Finding the right strain along [111] under uniaxial stress for a target volume per atom of ZnO (zinc blende)

For ZnO (zinc blende), which strain along [111] under uniaxial stress brings the volume per atom to 12.44 Å³, give or take 0.01 Å³? We find out by running PBE in VASP 6.6.1. In this set of calculations, runs are possible at -0.8, 0, +0.8 and +1.6 % and nowhere in between.

The first run, at 0 %, gives 12.40 Å³. The current value is too low. From physics, stretching a crystal usually gives it more volume, so the search moves on to +0.8 %. The result is 12.44 Å³. That is within the tolerance, so the search ends here after two runs.